**Finding the right pressure for a chosen minimum direct gap in Ba2HfTiO6 (P4mm)**

The aim here is to find the pressure at which Ba2HfTiO6 (P4mm) has a minimum direct gap of 4.782 eV, give or take 0.008 eV, using calculations with PBE0 in Quantum ESPRESSO 7.5. The structures used here come from an earlier relaxation with r2SCAN, a different method from the one used for the values. Only certain settings are open to the calculations here, namely 0, 5, 10 and 20 GPa.

The opening run is made at 0 GPa and returns 4.723 eV. The search began at an extreme setting, and the result came out too low. That leaves settings on one side only. Trying 10 GPa next gives 4.835 eV. A straight line through the last two runs reaches the target at about 5.3 GPa. The nearest available setting is 5 GPa, which gives 4.783 eV. This falls within the tolerance of the target, and the search ends after three runs.